Finding the biaxial strain in the (100) plane at which ZnCdCl4 (C2/m) attains a chosen minimum direct gap

This section concerns the biaxial strain in the (100) plane needed for the minimum direct gap of ZnCdCl4 (C2/m) to reach 3.54 eV, within a tolerance of 0.02 eV. I ran PBE+D3(BJ) calculations in VASP 6.6.1 at successive settings. Calculations can be carried out only at the following settings: -1.2, 0, +1.2 and +2.4 %.

I started the search at 0 %, which gave 3.84 eV. The result is too high, but one point cannot show the direction of change, so I added a run at +1.2 %. This gave 3.71 eV. The last two runs, joined by a straight line, point to about +2.8 %. At +2.4 %, the closest available setting, I obtained 3.54 eV. This lies within the tolerance around the target of 3.54 eV, so I ended the search after three runs.